Task: find which of 10 crystals that contain potassium has a Debye temperature of 240.57 K, within 20.00 K. The Debye temperature is calculated for one candidate at a time with PBEsol in VASP 6.6.1. The mean nearest-neighbour distance of every candidate is known from earlier calculations and is listed below.

```
candidate	mean nearest-neighbour distance (Å)
K2TaNbO6 (P4/mmm)	2.157
KNbO3 (cubic perovskite)	2.158
K2TaSbO6 (Fm-3m)	2.152
KTlBr2 (P-3m1)	3.280
KLaC2O6 (Cm)	1.542
K3LiBr4 (Pm-3m)	3.186
KLiO (I4/mmm)	2.091
KSr2AsI2 (P-6m2)	3.281
KLi3Br4 (Pm-3m)	2.925
KTiS2 (P-3m1)	2.624
```

Earlier results for crystals that contain potassium indicate that those with a larger mean nearest-neighbour distance mostly have a lower Debye temperature, and the search uses this.

1. Run 1: KLaC2O6, giving 323.92 K.
2. The result lies above the target, so the search moves to a larger mean nearest-neighbour distance. K2TaSbO6, at 2.152 Å, gives 629.55 K.
3. Against the rule of thumb, K2TaSbO6 moved the result away from the target. Mean nearest-neighbour distance alone does not decide, and the search goes on. Next, with a larger mean nearest-neighbour distance: KSr2AsI2 (3.281 Å), giving 179.84 K.
4. From a straight line through the last two runs, the target lies near a mean nearest-neighbour distance of 3.129 Å. K3LiBr4 (3.186 Å) is nearest among the rest and gives 184.69 K.
5. The result lies below the target, so the search moves to a smaller mean nearest-neighbour distance. KLi3Br4, at 2.925 Å, gives 229.60 K.

The crystal therefore meets the target 240.57 K, which completes the search.